**On the thickness of a film with (11-20) faces needed for a given surface energy in ZrSiC2 (R3m)**

Which thickness of a film with (11-20) faces gives ZrSiC2 (R3m) a surface energy of 1.038 J/m², within 0.020 J/m², is determined here by calculations with SevenNet-l3i5 in SevenNet. Runs could be performed at 4.9, 6.6, 8.2 and 9.9 Å and at no other settings.

The search begins at 8.2 Å, which gives 0.901 J/m².

A second run at 9.9 Å is needed, because the value is too low and one run does not reveal which way to move. It gives 0.788 J/m².

Turning in the other direction, a run at 6.6 Å gives 1.025 J/m².

The result falls within the tolerance, which concluded the search.